A longitudinal speed of sound of 6.05 km/s, with a tolerance of 0.06 km/s, is to be found among 10 crystals of space group I-4m2. Each candidate is calculated separately with PBEsol in the unnamed plane-wave code. Values of mean nearest-neighbour distance known from earlier calculations are listed below for each candidate:

| candidate | mean nearest-neighbour distance (Å) |
|---|---|
| TiWO4 | 1.95 |
| VWC | 2.00 |
| AlGa2P3 | 2.36 |
| ZrHfO4 | 2.06 |
| LuScAs2O8 | 1.78 |
| AlGa2Sb3 | 2.65 |
| Hf2SiSnO8 | 1.84 |
| AlGa2As3 | 2.45 |
| AlGa2N3 | 1.92 |
| Hf4CN2 | 2.22 |

Earlier results for crystals of space group I-4m2 indicate that those with a larger mean nearest-neighbour distance mostly have a lower longitudinal speed of sound, and the choice was guided by this.

AlGa2Sb3 was calculated first and gives 4.27 km/s.

The value is too low. A candidate with a smaller mean nearest-neighbour distance, Hf4CN2 at 2.22 Å, was calculated next and yields 5.32 km/s.

A straight line through the last two results puts the target at a mean nearest-neighbour distance of about 1.92 Å. Of the remaining candidates, AlGa2N3 comes nearest (1.92 Å), and it gives 8.06 km/s.

The linear estimate based on the last two points gives a mean nearest-neighbour distance of about 2.14 Å. Among the candidates not yet calculated, ZrHfO4 is closest at 2.06 Å. It gives 6.08 km/s.

A value of 6.08 km/s is found for ZrHfO4, which meets the target. Four runs were made.